Finding the strain along [001] under uniaxial stress that gives LaBO3 (P2_1/m) the right uniaxial stress

This search looks for the strain along [001] under uniaxial stress that brings the uniaxial stress of LaBO3 (P2_1/m) to -1.6 GPa, to within 0.2 GPa, using PBE in VASP 6.6.1. Because runs can only be performed at -2, -1, +1 and +2 %, the question comes down to choosing among these settings.

A first calculation at +1 % yields 0.7 GPa. So far the result is too high. Physics offers a guide here: more stretching needs more tensile stress. Following that hint, the next run uses -2 % and yields -1.5 GPa. With that, the target of -1.6 GPa is met within the tolerance, and two runs turned out to be enough.